Finding the biaxial strain in the (001) plane that gives Al6PN5 (Cm) a target mean nearest-neighbour distance

For Al6PN5 (Cm), I want the biaxial strain in the (001) plane that puts the mean nearest-neighbour distance at 1.9384 Å, within 0.0010 Å. The runs use PBE in VASP. The available settings are -3, -2, -1 and 0 %, and I have no runs between them.

I start at 0 %, which gives 1.9412 Å. So far the result is too high, and stretching a crystal usually moves its atoms apart. I therefore tried -2 % next and got 1.9293 Å. The results at -2 % and 0 % bracket the target. At -1 %, between the two, I get 1.9353 Å. None of the available settings gives a result within the tolerance. The target of 1.9384 Å sits between the values for -1 % and 0 %, which are neighbours. Of the two, 0 % is closer, at 1.9412 Å. Drawing a straight line between them, I estimate the target at about -0.5 %.